SrAl2Si2 (P-3m1), mean nearest-neighbour distance. Want 2.6151 Å, within 0.0050 Å. Will scan biaxial strain in the (0001) plane. PBE calculations in VASP. The available settings are -3, -1.5, 0, +1.5 and +3 %. Nothing in between can be run.

First calculation at 0 % gives 2.6649 Å. So far the value is too high. We know that stretching a crystal usually moves its atoms apart. That points to -3 %, which gives 2.6146 Å. The result is within the tolerance. The search is finished after two runs. Interpolating between runs, exactly 2.6151 Å would come at about -2.97 %.